The lattice parameter a of ZrTi3N4 (C2/m) as a function of share of Ti replaced by Hf, with a search for a target value

I look for the share of Ti replaced by Hf at which the lattice parameter a of ZrTi3N4 (C2/m) comes to 10.58 Å, within 0.03 Å, using PBEsol in VASP. Runs were possible only at 0, 33.3, 66.7 and 100 %, so the answer is limited to these settings.

The run at 33.3 % comes first and gives 10.21 Å. The result lies below the target, but the direction is not yet clear from one run, so I try 0 %. That gives 10.08 Å. The last step went the wrong way, so I try 100 % on the other side. It gives 10.58 Å. That is close enough to the target of 10.58 Å, and the search ends here.